## A step-by-step search among crystals that contain antimony for a target effective hole mass

The target is an effective hole mass of 1.220 mₑ, with a tolerance of 0.050 mₑ. There are 16 crystals that contain antimony to choose from. We calculate them one at a time, with LDA in CP2K.

The next table shows one known value per candidate. It is the minimum direct gap, taken from earlier calculations.

| candidate | minimum direct gap (eV) |
|---|---|
| AlGa3SbP3 (Pmm2) | 0.7 |
| Al4Sb3As (P-43m) | 1.1 |
| Al5SbAs2P2 (R3m) | 0.8 |
| Al7Sb3As4 (R3m) | 0.7 |
| Al2GaIn2Sb5 (Imm2) | 0.4 |
| AlGa2Sb3 (I-4m2) | 0.5 |
| Al2GaInSb4 (Cm) | 0.5 |
| ScSbTe2Se (R3m) | 0.9 |
| Al2GaSb2As (Cm) | 1.0 |
| AlGaSbAs (P3m1) | 0.3 |
| ZrTiCo2Sb2 (P-4m2) | 1.2 |
| Al3Ga4Sb7 (R3m) | 0.5 |
| SbI3 (R-3) | 1.9 |
| Al4SbAs3 (R3m) | 0.9 |
| Al5BiSb4 (R3m) | 1.2 |
| AlGa2InSb4 (Pm) | 0.3 |

Earlier results for crystals that contain antimony show a trend. Those with a larger minimum direct gap mostly have a larger effective hole mass. We use this to guide our choice.

The first candidate is AlGaSbAs. Its effective hole mass comes out as 0.138 mₑ.

The result is below what we want. We turn to ZrTiCo2Sb2, which has a larger minimum direct gap of 1.2 eV. Its calculation gives 1.201 mₑ.

So this crystal matches the target of 1.220 mₑ. We can stop the search now.